W4Se5S3 (P3m1) and its volume per atom: a scan of biaxial strain in the (0001) plane

At which biaxial strain in the (0001) plane does the volume per atom of W4Se5S3 (P3m1) come to 18.9 Å³, within 0.1 Å³? Calculations with PBE+D3(BJ), run in GPAW 26.7.0, are used to find out. The settings open to calculation are limited to -3, -1.5, 0, +1.5 and +3 %.

At +3 %, the first calculation gives 19.8 Å³.

At this stage the result is too high. It is known that stretching a crystal usually gives it more volume, so the search moved to +1.5 %, which gave 19.3 Å³.

On a linear estimate from the two latest runs, the target lies near +0.3 %. The nearest setting is 0 %, giving 18.8 Å³.

The run at 0 % gives 18.8 Å³, which meets the target of 18.9 Å³. This took three runs in all.